At which biaxial strain in the (001) plane does the mean nearest-neighbour distance of FeNi2Ge (P4/mmm) come to 2.472 Å, within 0.003 Å? I settle this with PBEsol calculations in the unnamed plane-wave code. The protocol allows runs at -2, -1, 0, +1 and +2 % and at no other settings.

My first calculation is at 0 %, with a result of 2.496 Å. The result so far is too high. Since stretching a crystal usually moves its atoms apart, I move to -1 %, which gives 2.471 Å. That meets the target of 2.472 Å within the tolerance, and the search ends after two runs.